# Matching a target maximum zone-centre phonon frequency without LO shift in MgZnO2 (P3m1) through the biaxial strain in the (0001) plane

Which biaxial strain in the (0001) plane brings the maximum zone-centre phonon frequency without LO shift of MgZnO2 (P3m1) to 548.5 cm⁻¹, give or take 0.6 cm⁻¹? The calculations below, done with LDA in VASP, settle it. As for the grid, it covers 0, +0.5, +1 and +1.5 % and nothing in between, since no other settings could be run.

A first run at 0 % yields 560.0 cm⁻¹. With the first run at the end of the range already too high, the search could only move one way. Running +0.5 % gave 555.9 cm⁻¹. Drawing a straight line through the last two points puts the target near +1.40 %. At +1.5 %, the closest setting available, the result is 548.5 cm⁻¹. That is within tolerance of the target, so the search stops here.